We look for a crystal with an effective hole mass of 0.41 mₑ, allowing 0.02 mₑ, among 13 crystals that contain tellurium. One candidate at a time is calculated with r2SCAN+D3(BJ) in the unnamed plane-wave code. Earlier calculations give the minimum direct gap for every candidate, as listed below.

```
candidate	minimum direct gap (eV)
Y2Bi2Te3S3 (Pm)	0.9
Sb2Te3 (R-3m)	0.3
Zn2Cd4TeS5 (P3m1)	0.7
In4TeSeS2 (P3m1)	0.6
TiGeTe6 (C2/m)	0.5
Ga2TeSe (R3m)	0.9
BiTeBr (Pnma)	1.5
GaInTeSe (P-6m2)	0.7
W2TeS3 (Pmn2_1)	1.4
Ga4TeSeS2 (P3m1)	0.9
YSiTe3 (P-31m)	1.3
Al2TeSe (R3m)	1.8
In2TeSe (R3m)	0.6
```

Earlier data on crystals that contain tellurium show a tendency that helps here. Those with a larger minimum direct gap mostly also have a larger effective hole mass, and the next candidate is chosen accordingly. The first candidate is Al2TeSe, with an effective hole mass of 0.44 mₑ. The value is too high. A smaller minimum direct gap should help, so BiTeBr (1.5 eV) is next. Its result is 1.57 mₑ. Contrary to the rule of thumb, BiTeBr takes the value further from the target. Clearly the minimum direct gap is not the only factor, and we go on. Since the result lies above the target, we turn to a crystal with a smaller minimum direct gap. This is Sb2Te3, at 0.3 eV, and it gives 0.08 mₑ. Because this is too low, we try GaInTeSe, which has a larger minimum direct gap (0.7 eV), and obtain 0.21 mₑ. The last two points, on a straight line, reach the target at a minimum direct gap near 1.3 eV. The nearest candidate still untried is YSiTe3 (1.3 eV), which gives 0.41 mₑ. This crystal is the one that was looked for, so the search ends here.